# Finding the biaxial strain in the (001) plane that gives Hf2NiPtSi4 (Pm) its wanted volume per atom

At which biaxial strain in the (001) plane does the volume per atom of Hf2NiPtSi4 (Pm) reach 14.540 Å³, within 0.020 Å³? Calculations with PBEsol in SIESTA answer this. The available runs use -1.5, -0.75, 0, +0.75 and +1.5 %, and nothing lies in between.

At 0 %, the first calculation yields 14.618 Å³. So far the value is too high. We know that stretching a crystal usually gives it more volume. This points to -0.75 % as the next setting, and it yields 14.531 Å³. This lies within the tolerance, so the search stops after two runs.